### The density of crystals that contain silver and the search for a target value

Among 14 crystals that contain silver, the aim was to find one with a density of 4.96 g/cm³, within 0.20 g/cm³. Each candidate was calculated separately with PET-MAD-S 1.6 in UPET 0.3.1.

The table below gives the mean atomic mass of every candidate, which was known before the search.

\begin{tabular}{lr}
\hline
candidate & mean atomic mass (u) \\
\hline
CsKInAgCl6 (F-43m) & 60.7 \\
Ga2Ag (I4/mmm) & 82.4 \\
In2AgAuI2N2 (C2) & 102.0 \\
CsKInAgCl6 (P4/nmm) & 60.7 \\
ZnAg2Sn (Heusler) & 100.0 \\
Ag2SbPS6 (Cm) & 56.1 \\
Na3Sc3Ag6AsP5 (P3) & 60.0 \\
V4Ag5 (I4/mmm) & 82.6 \\
InAgSe2 (R-3m) & 95.2 \\
CaAg4SbP (R3m) & 89.2 \\
VAg3O4 (C2/c) & 54.8 \\
In5Ag2Sn (P4mm) & 113.6 \\
CuAgAu4Sn6 (P3m1) & 139.3 \\
Cs2InAgClF5 (I4mm) & 61.9 \\
\hline
\end{tabular}

Earlier results for crystals that contain silver showed that those with a higher mean atomic mass mostly had a higher density, and this was used to guide the choice of candidates.

For the first candidate, InAgSe2, the density was 7.04 g/cm³. Because the result was too high, the search turned to a lower mean atomic mass. Cs2InAgClF5, with a mean atomic mass of 61.9 u, gave 4.95 g/cm³. This identified the crystal that had been sought, so no more candidates were checked.